Search over biaxial strain in the (0001) plane for a target minimum direct gap of YAlGaInO6 (R3)

For YAlGaInO6 (R3), I searched for the biaxial strain in the (0001) plane that brings the minimum direct gap to 3.71 eV ± 0.02 eV. All runs used r2SCAN+D3(BJ)-ATM in the unnamed code. Only the settings -0.5, 0, +0.5 and +1 % are open to me for calculations.

The first run, at 0 %, gave 3.61 eV. The value is below the target. To find the direction, I tried +1 %, which gave 3.38 eV. The linear estimate from the two latest runs is -0.43 %. Taking the nearest setting, -0.5 %, I obtained 3.71 eV. The result lies within the tolerance of the target, so no further runs are needed.